This entry records a search for the biaxial strain in the (001) plane at which SiGeSn2O8 (P2/m) attains a minimum direct gap of 2.72 eV to within 0.02 eV, using r2SCAN+D3(BJ) in the unnamed code. Calculations for this entry are available only at -3, -2, -1 and 0 %.

At 0 %, the starting point, the calculation yields 2.43 eV.

The opening run sat at the end of the available range and fell short of the target. Only one direction is left to try, so −2 % follows, with a result of 2.72 eV.

The result lies within the allowed deviation from the target, so the search ends after two runs.